## Finding the biaxial strain in the (0001) plane that gives V3Sb2 (R-3m) a chosen density

For V3Sb2 (R-3m), we look for the biaxial strain in the (0001) plane at which the density comes to 7.522 g/cm³, within 0.020 g/cm³. Each run is a calculation with PBE in VASP 6.6.1. Calculations are available only at the following settings: -2, -1, 0, +1 and +2 %.

A first run at 0 % yields 7.301 g/cm³. The value so far is too low. Since stretching a crystal usually lowers its density, the next setting should lie on the side this indicates, so we try −2 %. It gives 7.519 g/cm³. The search therefore ends after two runs, since the result is within the tolerance.